The aim is to find the biaxial strain in the (001) plane at which Li2AlGaO4 (Pc) has a band gap of 4.047 eV, to within 0.006 eV. The runs use PBEsol in Quantum ESPRESSO 7.5. The settings available for the runs are 0, +1, +2 and +3 %, and no others.

The first run, at +1 %, gives 4.034 eV. This falls short of the target. A second run at 0 % shows how the value responds, giving 4.050 eV. With 4.050 eV at 0 %, the target is met. In total we needed two runs. For exactly 4.047 eV, interpolation between the runs suggests a setting of about +0.19 %.